Which of the 12 films with (11-20) faces has an ionisation energy within 0.1 eV of 5.7 eV? I calculated the candidates in turn with PBEsol, using SIESTA. Structural relaxation was carried out separately, with PBE, prior to these calculations.

The table below gives the band gap of the candidates, taken from earlier calculations.

```json
[
  {"candidate": "BaMnO3(11-20)", "crystal structure": "P6_3/mmc", "film": "5.8 Å", "band gap (eV)": 0.29},
  {"candidate": "GaAlN2(11-20)", "crystal structure": "P3m1", "film": "6.3 Å", "band gap (eV)": 2.21},
  {"candidate": "AlGa2As3(11-20)", "crystal structure": "P3m1", "film": "6.1 Å", "band gap (eV)": 0.34},
  {"candidate": "GaAlAs2(11-20)", "crystal structure": "P3m1", "film": "6.1 Å", "band gap (eV)": 0.94},
  {"candidate": "MgZnO2(11-20)", "crystal structure": "R3m", "film": "8.2 Å", "band gap (eV)": 1.96},
  {"candidate": "Si5C(11-20)", "crystal structure": "P3m1", "film": "3.6 Å", "band gap (eV)": 0.60},
  {"candidate": "Cs2PtI3Cl3(11-20)", "crystal structure": "R3m", "film": "4.0 Å", "band gap (eV)": 1.47},
  {"candidate": "SiGe3(11-20)", "crystal structure": "R3m", "film": "10.0 Å, H-capped", "band gap (eV)": 0.91},
  {"candidate": "AlGaAsN(11-20)", "crystal structure": "P3m1", "film": "7.2 Å", "band gap (eV)": 0.50},
  {"candidate": "Si6SnC(11-20)", "crystal structure": "R3m", "film": "3.8 Å", "band gap (eV)": 0.20},
  {"candidate": "ZnSiN2(11-20)", "crystal structure": "P3m1", "film": "4.6 Å", "band gap (eV)": 1.19},
  {"candidate": "ZnSiSb2(11-20)", "crystal structure": "R3m", "film": "4.3 Å", "band gap (eV)": 0.70}
]
```

Among films with (11-20) faces, a larger band gap has generally gone together with a higher ionisation energy in earlier results. The selection here is guided accordingly.

For the first candidate, ZnSiSb2(11-20), the ionisation energy comes out as 5.0 eV.

The value is too low. Moving to a larger band gap, the next candidate was Cs2PtI3Cl3(11-20), with 1.47 eV, and it gave 5.6 eV.

This crystal is accordingly the one that was being looked for, and no further candidates need to be examined.